**Screening films that contain niobium by density of states near the Fermi level**

Calculations with PBEsol in GPAW 26.7.0 search 12 films that contain niobium for a density of states near the Fermi level of 0.428 states/eV per atom, within 0.020 states/eV per atom, one candidate at a time.

Earlier calculations give the mean nearest-neighbour distance of each candidate, as the table below lists.

```json
[
  {"candidate": "TaNbAsP(010)", "crystal structure": "Imm2", "film": "8.5 Å", "mean nearest-neighbour distance (Å)": 2.5098},
  {"candidate": "TiNbGe2(100)", "crystal structure": "Cmmm", "film": "3.6 Å", "mean nearest-neighbour distance (Å)": 2.5860},
  {"candidate": "Nb5Mn3Fe2(010)", "crystal structure": "–", "film": "11 Å, Fe at the surface", "mean nearest-neighbour distance (Å)": 2.5279},
  {"candidate": "ScNbSi4(110)", "crystal structure": "F222", "film": "6.4 Å", "mean nearest-neighbour distance (Å)": 2.4718},
  {"candidate": "Nb2C(10-10)", "crystal structure": "–", "film": "8 Å, Nb at the surface", "mean nearest-neighbour distance (Å)": 2.1349},
  {"candidate": "TaNbC2(11-20)", "crystal structure": "P-6m2", "film": "7.6 Å", "mean nearest-neighbour distance (Å)": 2.1295},
  {"candidate": "NbIrSi(100)", "crystal structure": "Pnma", "film": "9.6 Å", "mean nearest-neighbour distance (Å)": 2.4688},
  {"candidate": "Hf2NbN3(001)", "crystal structure": "Immm", "film": "19.0 Å", "mean nearest-neighbour distance (Å)": 2.1962},
  {"candidate": "NbWSi2Ge2(010)", "crystal structure": "Cm", "film": "8.2 Å", "mean nearest-neighbour distance (Å)": 2.5914},
  {"candidate": "Nb2WMo2(100)", "crystal structure": "C2/m", "film": "13.0 Å", "mean nearest-neighbour distance (Å)": 2.6557},
  {"candidate": "TaNb3AsP3(010)", "crystal structure": "Cm", "film": "5.0 Å", "mean nearest-neighbour distance (Å)": 2.4421},
  {"candidate": "Ti2NbN3(001)", "crystal structure": "I4/mmm", "film": "6.4 Å", "mean nearest-neighbour distance (Å)": 2.0758}
]
```

The choice follows a trend from earlier results for films that contain niobium: those with a larger mean nearest-neighbour distance mostly have a higher density of states near the Fermi level.

The first candidate is TaNb3AsP3(010), and its density of states near the Fermi level is 0.667 states/eV per atom.

Since the value is too high, the search moves to Hf2NbN3(001), whose mean nearest-neighbour distance is smaller at 2.1962 Å. Its result is 0.416 states/eV per atom.

This meets the target of 0.428 states/eV per atom, so this crystal is the one sought.